**Determination of the biaxial strain in the (0001) plane that yields a target volume per atom in Al2PN (P3m1)**

At which biaxial strain in the (0001) plane does the volume per atom of Al2PN (P3m1) attain 14.34 Å³, within a tolerance of 0.05 Å³? This question is addressed by PBE calculations in GPAW 26.7.0. The available runs are restricted to settings of -4.5, -3, -1.5 and 0 %.

The first run, at 0 %, gives 15.32 Å³. The value obtained so far is too high. Since stretching a crystal usually gives it more volume, the next run used −3 %, which gave 14.65 Å³. A straight line through the last two runs reaches the target at approximately −4.4 %. The nearest available setting, −4.5 %, gives 14.31 Å³. This falls within the tolerance, and the search is accordingly concluded.